Which biaxial strain in the (001) plane gives ZrHf2CN2 (I4/mmm) a volume per atom of 12.15 Å³, to within 0.02 Å³? PBE runs in Quantum ESPRESSO settle this. The accessible settings are limited to -2.4, -1.6, -0.8 and 0 %.

Starting at -1.6 %, the result is 11.86 Å³. The result so far is too low. As stretching a crystal usually gives it more volume, the search moves to -0.8 %, which yields 12.01 Å³. A linear estimate from the last two runs gives about -0.05 %. The next run uses the nearest setting, 0 %, and gives 12.16 Å³. The target 12.15 Å³ is met within the tolerance, and the search ends.

The runs above, listed in the order in which they were carried out:

| strain (%) | volume per atom (Å³) |
|---|---|
| -1.6 | 11.86 |
| -0.8 | 12.01 |
| 0 | 12.16 |